Which of 11 single layers has a minimum direct gap of 1.2 eV, to within 0.1 eV? Candidates are calculated one after another with PBE in the unnamed code.

The following table lists the mean nearest-neighbour distance of the candidates, taken from previous calculations.

| candidate | mean nearest-neighbour distance (Å) |
|---|---|
| AgBiP2Te6 | 2.55 |
| YGe2SbS5 | 2.69 |
| In4Te3Se2S | 2.70 |
| Bi2Sb2Te2SeS3 | 2.80 |
| Al2TeSe | 2.57 |
| GaSbTe2Se | 2.61 |
| AlCl3 | 2.35 |
| V2MoO8 | 1.72 |
| BiAsTe2Se | 2.84 |
| ScGeSbTe4 | 2.91 |
| Sc3BiTe4Se2 | 2.84 |

Previous results for single layers suggest that the minimum direct gap is mostly smaller when the mean nearest-neighbour distance is larger, and the candidates are chosen accordingly.

The search begins with YGe2SbS5, for which the calculated minimum direct gap is 0.9 eV. Too low. The search turns to Al2TeSe, whose mean nearest-neighbour distance of 2.57 Å is smaller, and finds 1.9 eV. A linear estimate from the two most recent results places the target near a mean nearest-neighbour distance of 2.65 Å. The closest remaining candidate is GaSbTe2Se (2.61 Å), which yields 1.0 eV. After three runs, the search is closed without a result. The rule used to select candidates, taken together with the values already computed, places the required mean nearest-neighbour distance between 2.57 Å and 2.61 Å. No untried candidate lies in this range. Of the crystals examined, GaSbTe2Se came nearest, with 1.0 eV.